Among 9 crystals of space group F-43m, I am looking for one with a formation energy of −2.87 eV/atom, within 0.10 eV/atom. I calculate the formation energy one candidate at a time with r2SCAN in VASP.

For each candidate, the mean nearest-neighbour distance from earlier calculations is listed below.

```
candidate,mean nearest-neighbour distance (Å)
LiMgPdSn,2.80
MgIn2N2F2,2.08
CsKAgAuCl6,2.75
Al5CuS8,2.30
CuAgPdBi,2.86
KBaHfNbO6,2.19
SiPbO4,1.68
TaAlAgRu,2.73
BaSrHfPbO6,2.24
```

To choose the next candidate, I relied on earlier results for crystals of space group F-43m: in these, a larger mean nearest-neighbour distance mostly comes with a higher formation energy.

The first candidate is LiMgPdSn, with a formation energy of −0.61 eV/atom. The value is above the target. I therefore chose KBaHfNbO6, with its smaller mean nearest-neighbour distance of 2.19 Å, and got −3.30 eV/atom. A straight line through the last two results puts the target at a mean nearest-neighbour distance of about 2.29 Å. Of the remaining candidates, Al5CuS8 comes nearest (2.30 Å), and it gives −1.19 eV/atom. From a linear estimate over the last two runs, the mean nearest-neighbour distance should be about 2.21 Å. The closest remaining candidate is BaSrHfPbO6 at 2.24 Å, which gives −2.82 eV/atom. This crystal meets the target of −2.87 eV/atom, and I stopped the search here.